Problem: at which biaxial strain in the (001) plane does the mean nearest-neighbour distance of Ca3SiO (Imma) reach 2.4587 Å, within 0.0020 Å? I answer this with PET-OMAD-S calculations in UPET. Runs are only possible at -2, -1, 0, +1 and +2 %.

A first run at 0 % yields 2.4860 Å.

The result is too high. I know that stretching a crystal usually moves its atoms apart, so the next setting is −2 %. It gives 2.4597 Å.

The result lies within the tolerance, and I end the search.